Using r2SCAN+rVV10 in the unnamed code, I searched for the thickness of a film with (0001) faces at which the calculated minimum direct gap of LiNbO3 (R-3) equals 4.50 eV to within 0.01 eV. Calculations can be carried out only at the following settings: 4.7, 9.5, 14.2 and 18.9 Å.

I started the search at 18.9 Å, which gave 4.42 eV.

My first run, at an end of the range of settings, fell short of the target. With every remaining setting on one side of it, I continued with 9.5 Å and obtained 4.50 eV.

This is close enough to 4.50 eV to fall within the tolerance, so no further runs were needed.